We set out to find which of 12 crystals of three elements has a density of 3.9 g/cm³, within 0.2 g/cm³, calculating the density with PBE in the unnamed plane-wave code for one candidate at a time. Below, each candidate appears with its mean atomic mass, which was available from the outset.

```
candidate,structure,mean atomic mass (u)
Ga2SnO2,I4/mmm,58.0
Sc2Ta3O,R-3m,108.1
NaGaF2,P-3m1,32.7
Zn2BeSe3,P3m1,62.8
CaClF,P4/nmm,31.5
Al3BN2,I-4m2,20.0
Zn2SiN,P4/mmm,43.2
MgSn3S6,P-31m,57.3
Al3Ga3N2,P4/mmm,39.8
Al2InN3,I-4m2,35.1
In4Sb3As,P-4m2,112.4
OsB2Sb3,P4/mmm,96.2
```

Within crystals of three elements, earlier results show the mean atomic mass and the density rising together for the most part, with a higher mean atomic mass mostly meaning a higher density, and this informed the order of the search.

A first calculation, for Zn2SiN, yielded a density of 3.1 g/cm³. As that fell short of the target, MgSn3S6 followed, a crystal with a higher mean atomic mass (57.3 u), and it gave 3.9 g/cm³. With this result the sought crystal had been found, and no further candidates were examined.